The aim was to find the biaxial strain in the (001) plane at which the in-plane stress of CaH2CClO3 (C2/m) reached -1.64 GPa, within 0.30 GPa. Calculations with PBEsol in VASP were used. Runs were possible only at -2, -1, +1 and +2 %.

The first run, at +1 %, gave 1.39 GPa. It is known that more stretching needs more tensile stress. Because the current value was too high, -1 % was chosen next. It gave -1.53 GPa. This was close enough to -1.64 GPa to end the search. In total it took two runs.